I searched 8 crystals of space group P6_3/mmc for a minimum direct gap of 6.08 eV within 0.10 eV. The minimum direct gap of each candidate was computed individually with PBEsol in the unnamed code.

The formation energy of each candidate is known from earlier calculations and is listed in the following table.

\begin{tabular}{lr}
\hline
candidate & formation energy (eV/atom) \\
\hline
Na2CO3 & -1.7651 \\
ScIn3C3 & 0.5247 \\
LaN & -1.3133 \\
ScGa3C3 & 0.0478 \\
LuIn3C3 & 0.4910 \\
CaF2 & -3.7621 \\
YIn3C3 & 0.4663 \\
YN & -1.7228 \\
\hline
\end{tabular}

Among crystals of space group P6_3/mmc, a higher formation energy has mostly gone with a smaller minimum direct gap in earlier results. This guided the choice of candidates.

I began with LaN, which gave 0.20 eV.

To bring the value up, I chose CaF2, whose formation energy is lower at −3.7621 eV/atom. Its result was 6.02 eV.

With this result inside the tolerance, this crystal is the one sought, found after two runs.